You want to know what strain along [001] under uniaxial stress brings the density of KLaHf2O6 (I-42m) to 7.253 g/cm³, give or take 0.007 g/cm³. I find out with vdW-DF in SIESTA 5.4.2. Keep in mind that the setup allows -1.5, 0, +1.5 and +3 % and nothing else.

The first result, at 0 %, is 7.337 g/cm³.

The value so far is too high. Since stretching a crystal usually lowers its density, I move to +1.5 %, which gives 7.292 g/cm³.

Drawing a straight line through the last two results, I expect the target near +2.8 %. I run the nearest available setting, +3 %, and get 7.249 g/cm³.

This lies within the tolerance, so I stop the search.